## Which of the sheets that contain selenium has the electron affinity I was after

Which of 13 sheets that contain selenium has an electron affinity of 4.619 eV, within 0.070 eV? I worked through them one at a time with PBE+D3(BJ) calculations in VASP.

From earlier calculations I already had the band gap of each candidate:

\begin{tabular}{lrr}
\hline
candidate & form & band gap (eV) \\
\hline
Ta2Se5 & 2 layers & 0.63 \\
Ga4TeSe3 & 2 layers & 1.23 \\
WMo2Se6 & single layer & 1.56 \\
Sc2CdSe4 & parallel, Se over a deeper Se & 1.29 \\
GeSnSe2S2 & 2 layers & 0.24 \\
GaSe & parallel, Se over a hollow & 1.49 \\
BiSb5Te6Se3 & single layer & 0.68 \\
ZrHf4Se10 & 2 layers & 0.37 \\
Y2Se3 & 3 layers & 1.70 \\
Zr2TiSe3S3 & single layer & 0.26 \\
Hf2SeS3 & 2 layers & 0.77 \\
Ga3Te2Se & single layer & 1.44 \\
Sb4Te5Se & 3 layers & 0.24 \\
\hline
\end{tabular}

In earlier results for sheets that contain selenium, the ones with a larger band gap mostly had a smaller electron affinity, which is what I used here. For Sc2CdSe4, my first candidate, the electron affinity is 4.145 eV. To bring the value up, Hf2SeS3 is chosen for its smaller band gap (0.77 eV). Result: 5.155 eV. With the value too high, the next candidate is Ga4TeSe3, with a larger band gap (1.23 eV). It yields 4.170 eV. Short answer: I didn't find one. Based on the results so far and the rule behind the search, the crystal should have a band gap between 0.77 eV and 1.23 eV, and I have no untried candidate in that range. For reference, the closest was Ga4TeSe3 with 4.170 eV.